### Adjusting biaxial strain in the (001) plane to reach a chosen density in Pt (fcc)

The question addressed is which biaxial strain in the (001) plane gives Pt (fcc) a density of 21.539 g/cm³ to within 0.008 g/cm³. The answer comes from a series of PET-OMAD-S calculations in UPET. No runs can be made between the listed settings, which are -0.8, 0, +0.8 and +1.6 %.

A first calculation at 0 % yields 21.599 g/cm³. The value obtained so far is too high. Because stretching a crystal usually lowers its density, the search moves to +1.6 %, which gives 21.489 g/cm³. A linear estimate based on the last two runs gives about +0.87 %, and the run at the nearest available setting, +0.8 %, results in 21.543 g/cm³. This meets the target within the allowed tolerance, and the search ends with three runs in total.

Each run mentioned above appears in the table below, listed in the order of execution.

```
strain (%)  density (g/cm³)
0                    21.599
1.6                  21.489
0.8                  21.543
```